Search over 10 films with (11-20) faces for an ionisation energy of 4.4 eV, within 0.1 eV. Method: revPBE+D3(BJ). Program: VASP. One candidate per run. The crystal structures come from an earlier relaxation with PBE. Band gap for each candidate, from earlier calculations:

```
candidate,crystal structure,film,band gap (eV)
AlGaInAs3(11-20),P3m1,4.2 Å,1.8
AlInAs2(11-20),R3m,8.4 Å,1.3
GaIn2SbAs2(11-20),P3m1,8.8 Å,0.8
MgZnSeS(11-20),P3m1,12.1 Å,2.5
Zn2SeS(11-20),R3m,5.9 Å,2.2
Ge3Sn(11-20),R3m,"8.5 Å, H-capped",0.7
AlGaCu2O4(11-20),P-3m1,7.4 Å,0.9
AlBAs2(11-20),R3m,3.7 Å,1.5
MgCdSeS(11-20),R3m,8.4 Å,2.3
CaAl2Ge2(11-20),P-3m1,8.4 Å,0.4
```

In earlier data on films with (11-20) faces, candidates whose band gap is larger mostly also have an ionisation energy that is higher. The next pick relies on this. The first candidate is AlGaInAs3(11-20). Its ionisation energy is 5.2 eV. Too high, so the search moves to a smaller band gap. AlGaCu2O4(11-20) has 0.9 eV and gives 4.6 eV. A straight line through the last two results puts the target at a band gap of about 0.6 eV. Of the candidates left, Ge3Sn(11-20) comes nearest, with 0.7 eV. It gives 4.4 eV. This is the crystal searched for. The search ends.